### Screening silver-doped crystals for a chosen maximum gap near the Fermi level

Among 9 silver-doped crystals, I searched for one with a maximum gap near the Fermi level within 0.100 eV of 0.899 eV, calculating the candidates one at a time with r2SCAN in the unnamed plane-wave code. Values of the distance to the site's neighbours from earlier calculations are available for all candidates. They are listed here.

```
candidate	crystal structure	defect	mean distance to neighbours (Å)
CaSO4	Cmcm	Ag-doped, cell of 48 atoms	2.50
Mg3Zn5O8	Cm	Ag-doped, cell of 32 atoms	2.21
Cd2AsP3	C2	Ag-doped, cell of 24 atoms	2.60
Sn2Pb4Te5Se	P3m1	Ag-doped, cell of 36 atoms	3.12
ZnCdSi2As4	I-4	Ag-doped, cell of 40 atoms	2.54
Na2Be2O3	P2_1/c	Ag-doped, cell of 28 atoms	2.34
MgHgS2	Cm	Ag-doped, cell of 32 atoms	2.51
SiO2	Ibam	Ag-doped, cell of 54 atoms	1.98
BaCu2O2	I4_1/amd	Ag-doped, cell of 30 atoms	2.08
```

I relied on a trend seen in earlier results for silver-doped crystals: where the distance to the site's neighbours is larger, the maximum gap near the Fermi level mostly falls.

1. A first run for Ag-doped Mg3Zn5O8 gives 1.363 eV.
2. Since the result is too high, the next candidate has a larger distance to the site's neighbours. I chose Ag-doped Na2Be2O3 (2.34 Å), which gives 3.774 eV.
3. Against the rule of thumb, Ag-doped Na2Be2O3 took the result further from the target. The distance to the site's neighbours alone does not decide the outcome, and the search goes on. Since the result is too high, the next candidate has a larger distance to the site's neighbours. I chose Ag-doped Sn2Pb4Te5Se (3.12 Å), which gives 0.764 eV.
4. That is too low, so I turned next to a crystal with a smaller distance to the site's neighbours: Ag-doped Cd2AsP3, whose distance to the site's neighbours is 2.60 Å. It gives 0.854 eV.

This is the crystal sought, with a value that matches 0.899 eV within the tolerance.